**Selecting from films that contain cadmium by electron affinity**

The search covers 12 films that contain cadmium and seeks an electron affinity of 3.79 eV, within 0.05 eV, using LDA in CP2K for one candidate after another. Before these calculations, a relaxation with PBE fixed the crystal structures. Earlier calculations provide the band gap of every candidate. The table shows these values.

| candidate | crystal structure | film | band gap (eV) |
|---|---|---|---|
| MgZnCdO3(11-20) | P3m1 | 9.4 Å | 0.7 |
| Cd5Te3Se2(010) | Cm | 4.6 Å | 2.0 |
| CdSnTe3(11-20) | R3m | 6.5 Å | 0.2 |
| Cd4HgS5(11-20) | R3m | 8.4 Å | 1.3 |
| Zn3CdO4(11-20) | P3m1 | 6.7 Å | 1.1 |
| Cd3SeS2(11-20) | P3m1 | 8.5 Å | 1.4 |
| ZnCdSe2(11-20) | R3m | 4.2 Å | 2.1 |
| Zn4CdSe5(100) | I-4m2 | 6.2 Å | 1.6 |
| ZnCdHgS3(11-20) | P3m1 | 4.1 Å | 1.9 |
| ScInCdO4(11-20) | R3m | 5.2 Å | 1.2 |
| MgCdSe2(11-20) | P3m1 | 4.3 Å | 2.5 |
| CdSiAs2(11-20) | R3m | 4.2 Å | 1.0 |

In earlier results for films that contain cadmium, the electron affinity is mostly smaller when the band gap is larger. The candidates are chosen with this in mind.

ScInCdO4(11-20) comes first and gives 4.56 eV.

The result exceeds the target. The search moves to a larger band gap and takes ZnCdSe2(11-20) (2.1 eV), which gives 3.87 eV.

The value is too high, so MgCdSe2(11-20), with a larger band gap of 2.5 eV, comes next and gives 3.81 eV.

The crystal therefore fits the target, which ends the search.